# Dependence of the volume per atom of ZnS (zinc blende) on biaxial strain in the (001) plane

This section determines the biaxial strain in the (001) plane required for ZnS (zinc blende) to reach a volume per atom of 18.86 Å³ within 0.03 Å³. All runs were performed in VASP 6.6.1 at the PBEsol level. No settings other than -3.6, -2.4, -1.2 and 0 % are accessible in the calculations.

An initial calculation at 0 % resulted in 19.24 Å³. It is known that stretching a crystal usually gives it more volume. Because the current value is too high, -2.4 % was chosen next, and it yielded 18.85 Å³.

This lies within the tolerance, and the search was completed. Interpolation between the runs indicates that exactly 18.86 Å³ would be reached at about -2.34 %.